# Finding the pressure that gives IrO2 (rutile) a target density

Which pressure brings the density of IrO2 (rutile) to 11.844 g/cm³, give or take 0.020 g/cm³? The answer comes from PET-OMAD-S calculations in UPET. At present, the runs are limited to 0, 3, 6, 9 and 12 GPa.

At 0 GPa, the starting run gives 11.793 g/cm³. The value so far is too low. Since pressure raises the density, the next run uses 3 GPa, which gives 11.916 g/cm³. Between 0 GPa and 3 GPa, two neighbouring settings, the results bracket 11.844 g/cm³, but neither is within the tolerance. 0 GPa is the nearer of the pair and gives 11.793 g/cm³. Drawing a straight line between the two results suggests that the target would be reached at about 1.2 GPa.